For ZnF2 (rutile), the uniaxial strain along x is adjusted until the pressure comes to 0.52 GPa, within 0.10 GPa. The pressure is calculated with PBE in the unnamed plane-wave code. Runs are available only at -3, -2.4, -1.8, -1.2 and −0.6 %.

The search starts at −1.2 %. The result is 1.13 GPa.

The last result was too high. The next setting was chosen on the side indicated by a known effect. That effect is that stretching a crystal lowers the pressure in it. With −0.6 %, the value is 0.55 GPa.

This value lies close enough to the target of 0.52 GPa. The search is complete.